One of 14 crystals of three elements is to be identified whose linear thermal expansion coefficient at 300 K comes to 3.18 ×10⁻⁶/K, within 0.30 ×10⁻⁶/K. The candidates are calculated in turn with PBEsol in VASP. Earlier calculations provide the Debye temperature for all candidates. These values are collected below.

```
candidate  structure  elastic Debye temperature (K)
Be2TeSe        P-4m2                         379.83
VGaFe2       Heusler                         583.04
Sr2TeSe       P4/mmm                         234.08
BiPO4         I4_1/a                         319.11
ZrInN2        P4/mmm                         464.27
AlBN2          P-4m2                        1193.02
Sr2CuO3         Immm                         448.60
LuPd2Si2      I4/mmm                         317.24
Ca2AgPd2        Immm                         246.40
Y4CdHg3        Im-3m                         200.35
Zn3Te2S        I-4m2                         252.21
ZrNbC2        P4/mmm                         752.35
LiGaS2         I-42d                         331.45
ZrTiN2          R-3m                         766.51
```

Among crystals of three elements, a higher Debye temperature has mostly gone with a smaller linear thermal expansion coefficient at 300 K in earlier results, and the choice is made accordingly.

The first candidate is Sr2CuO3, whose linear thermal expansion coefficient at 300 K comes out as 12.21 ×10⁻⁶/K. The value lies above the target. Choosing a higher Debye temperature, the next candidate is AlBN2 at 1193.02 K, giving 3.32 ×10⁻⁶/K. Since this crystal matches the target of 3.18 ×10⁻⁶/K, the search concludes with it.